The question considered here is which of 8 crystals that contain hafnium reaches a mean nearest-neighbour distance of 2.73 Å to within 0.02 Å. Calculations in GPAW with PBE address it, candidate by candidate. Each candidate is listed below together with its mean atomic mass, which is already known.

```
candidate	structure	mean atomic mass (u)
HfTi2GeO8	Imm2	39.57
ZrHf2TiS8	P-42m	62.71
HfNbCl6	Fm-3m	60.51
Sr2HfTiO6	P4/mmm	49.76
Ba2HfTe4	I4/mmm	137.65
HfTaSiC	R3m	99.88
ZrHf2MoC4	C2/m	74.02
HfGe	rock salt	125.56
```

The choice of candidates draws on earlier results for crystals that contain hafnium, which indicate that a higher mean atomic mass mostly goes together with a larger mean nearest-neighbour distance.

1. As the first candidate, HfTaSiC is calculated, yielding a mean nearest-neighbour distance of 2.35 Å.
2. This value is too low, so a crystal with a higher mean atomic mass is considered next: Ba2HfTe4, whose mean atomic mass is 137.65 u. It gives 3.00 Å.
3. A straight line through the last two results places the target at a mean atomic mass of about 121.96 u. Of the remaining candidates, HfGe comes nearest, with 125.56 u, and it gives 2.72 Å.

As this value is within the tolerance of the target, the search is concluded, and this crystal is the one sought.